Using LAMMPS 22 Jul 2025 with Buckingham, we locate the biaxial strain in the (010) plane at which TiO2 (Pbcn) reaches an in-plane stress of −5.344 GPa to within 1.000 GPa. The available settings are limited to -3, -1.5, +1.5 and +3 %.

At +3 %, the first calculation yields 10.716 GPa.

We know that more stretching needs more tensile stress. As the present value is too high, the search continues with +1.5 % and obtains 5.514 GPa.

A straight line through the last two runs reaches the target at about −1.6 %. The nearest available setting is −1.5 %, which gives −5.712 GPa.

This lies within the tolerance of the target, and the search ends here.